To find which of 12 films with (010) faces reaches a work function of 4.78 eV to within 0.07 eV, candidates were calculated in turn using PBEsol as implemented in GPAW.

The candidates and their mean nearest-neighbour distance, as known from earlier calculations, are set out below.

| candidate | crystal structure | film | mean nearest-neighbour distance (Å) |
|---|---|---|---|
| Al3Ga2(010) | Immm | 6.2 Å | 2.80 |
| FeTe2(010) | – | 9 Å, Te at the surface | 2.50 |
| HfGe2(010) | Cmcm | 7.4 Å | 2.71 |
| Si3Ge3SnC(010) | Cm | 5.8 Å | 2.18 |
| In2CdSn3(010) | – | 10 Å, Cd at the surface | 3.05 |
| WMoO4(010) | Cmmm | 7.0 Å | 1.93 |
| PbTe(010) | NiAs type | 3.9 Å | 3.10 |
| AlRu3(010) | Immm | 6.5 Å | 2.52 |
| TaNb2C3(010) | Immm | 8.9 Å | 2.13 |
| Ca2GaSn(010) | Amm2 | 6.8 Å | 2.91 |
| ZrTiSi2(010) | Pmc2_1 | 5.1 Å | 2.51 |
| MoSi2C3(010) | Imm2 | 4.8 Å | 1.82 |

Earlier results for films with (010) faces show that those with a larger mean nearest-neighbour distance mostly have a smaller work function, and this trend guided the choice.

The search begins with Si3Ge3SnC(010), which gives 4.88 eV.

The value being too high, the search turns to FeTe2(010), which has a larger mean nearest-neighbour distance (2.50 Å). Its calculated value is 4.76 eV.

Its result meets the target of 4.78 eV within the tolerance, which identifies it as the crystal sought.